This memo sets out a search for the biaxial strain in the (010) plane giving AlGa2InSbAs3 (Pmm2) a volume per atom of 26.089 Å³ within 0.100 Å³, using MACE-MPA-0 calculations in MACE. For this study, calculations are possible at -4.5, -3, -1.5 and 0 % and at no other setting.

The initial run was made at 0 % and gave 26.324 Å³. Because stretching a crystal usually gives it more volume, a value that is too high points towards -3 %. That setting is run next and yields 25.377 Å³. With the target bracketed by -3 % and 0 %, the next run was made at -1.5 %: 25.825 Å³. No available setting is acceptable. The results for -1.5 % and 0 %, adjacent in the range, lie either side of the target of 26.089 Å³ but both outside tolerance. 0 % gives the nearer value, 26.324 Å³, and linear interpolation suggests about -0.7 %.